This entry identifies which of 9 crystals of space group I4/mmm that contain copper has a maximum zone-centre phonon frequency without LO shift of 318.0 cm⁻¹, within 6.0 cm⁻¹. It calculates the maximum zone-centre phonon frequency without LO shift for one candidate at a time with HSE06 in the unnamed plane-wave code. Below, the table shows the mean atomic mass of each candidate, available beforehand.

| candidate | mean atomic mass (u) |
|---|---|
| Cu3Pd | 74.3 |
| InCuPd2 | 97.8 |
| InCuAu2 | 143.1 |
| V7Cu | 52.5 |
| Zn2AlCu5 | 59.4 |
| AlCu5Hg2 | 93.2 |
| InCuAg2 | 98.5 |
| Al4Co2CuRu | 48.8 |
| InNi2Cu | 73.9 |

Among crystals of space group I4/mmm that contain copper, a higher mean atomic mass mostly goes with a lower maximum zone-centre phonon frequency without LO shift, according to earlier results. The search uses this to choose candidates. The first candidate is Al4Co2CuRu. Its maximum zone-centre phonon frequency without LO shift is 400.5 cm⁻¹. The value is too high, so Cu3Pd, with a higher mean atomic mass of 74.3 u, comes next and gives 229.7 cm⁻¹. A straight line through the last two results reaches the target at a mean atomic mass near 61.1 u. Nearest among those left is Zn2AlCu5 (59.4 u), with a result of 279.2 cm⁻¹. Too low. A candidate with a lower mean atomic mass follows, namely V7Cu at 52.5 u, and yields 316.9 cm⁻¹. After four runs, V7Cu reaches the target with a value of 316.9 cm⁻¹.